Target: a density of 4.1 g/cm³, within 0.2 g/cm³, among 8 crystals of space group R-3m that contain arsenic. Candidates are computed one by one using PET-OMAD-S in UPET.

Candidates and their mean atomic mass, known beforehand:

| candidate | mean atomic mass (u) |
|---|---|
| Zr2AlRh4As | 87 |
| GaIn4Sb4As | 109 |
| NaSn2As2 | 82 |
| GaAlAs2 | 62 |
| TaAgAs2 | 110 |
| K3Cu3As2 | 57 |
| B6As | 20 |
| K4CdAs2 | 60 |

For crystals of space group R-3m that contain arsenic, earlier results mostly pair a higher mean atomic mass with a higher density, and this guides the search.

The first candidate is GaAlAs2, with a density of 5.6 g/cm³. Since the value is too high, we pick K3Cu3As2 with its lower mean atomic mass (57 u) and obtain 4.0 g/cm³. This lies close enough to the target of 4.1 g/cm³, which makes this crystal the answer.